**Among crystals of space group Pm-3m, one with the right Young's modulus**

The search covers 8 crystals of space group Pm-3m, looking for one with a Young's modulus of 58.18 GPa, within 10.00 GPa. Each candidate is calculated separately with PET-OMat-S in UPET. The table shows the volume per atom for every candidate, taken from earlier calculations.

```
candidate,volume per atom (Å³)
TiO,11.3
ZnMo3N,13.7
CdNi3C,11.5
La3CoBr3,31.3
MgZn3O4,10.1
Zr4CN3,12.4
Co3NiSi8,12.8
SiBi7,33.3
```

A pattern from earlier results for crystals of space group Pm-3m helps here: those whose volume per atom is larger mostly have a Young's modulus that is lower.

1. For SiBi7, the first candidate, the result is 38.48 GPa.
2. The value falls short, which calls for a smaller volume per atom. Next comes La3CoBr3, with 31.3 Å³, and it yields 60.47 GPa.

That is close enough to the target to end the search, after two runs, with this crystal.